### Finding the biaxial strain in the (0001) plane at which LaYAl2O6 (R32) reaches a set in-plane stress

Question: which biaxial strain in the (0001) plane gives LaYAl2O6 (R32) an in-plane stress of 8.107 GPa, within 0.900 GPa? It is answered by runs with MACE-MPA-0 in MACE. Only the following settings are available: -2, -1, +1 and +2 %.

A first calculation at −2 % yields −9.406 GPa. The value so far is too low. Since more stretching needs more tensile stress, the next setting is +1 %, which gives 4.337 GPa.

A straight line through the last two runs reaches the target at about +1.8 %. The nearest available setting is +2 %, which gives 8.440 GPa. This is within the tolerance, so the search ends here.